## Tuning the onset of strong absorption of SrBi2O6 (P-31m) by strain along [11-20] under uniaxial stress

Using VASP 6.6.1 with r2SCAN (shifted to the G0W0@r2SCAN gap), we change the strain along [11-20] under uniaxial stress for SrBi2O6 (P-31m) until its onset of strong absorption lies within 0.01 eV of 3.73 eV. Runs can be done only at 0, +1, +2 and +3 %.

We start at +1 % and obtain 3.67 eV.

The result is below the target, and the direction to move is not yet known. A run at 0 % gives 3.73 eV.

That meets the target 3.73 eV within the tolerance. Search complete after two runs.